The question addressed here is at which biaxial strain in the (100) plane the density of NaCuO (I4/mmm) comes to 3.617 g/cm³ within 0.010 g/cm³. Calculations with PBE in VASP provide the answer. Calculations are available only at the settings -4.5, -3, -1.5 and 0 %.

The opening run is made at −1.5 % and gives 3.689 g/cm³.
Physical reasoning fixes the next step. The present value is too high, and stretching a crystal usually lowers its density, so the search continues with 0 %, giving 3.621 g/cm³.
The result therefore matches the target of 3.617 g/cm³ within the tolerance, and no further runs are needed.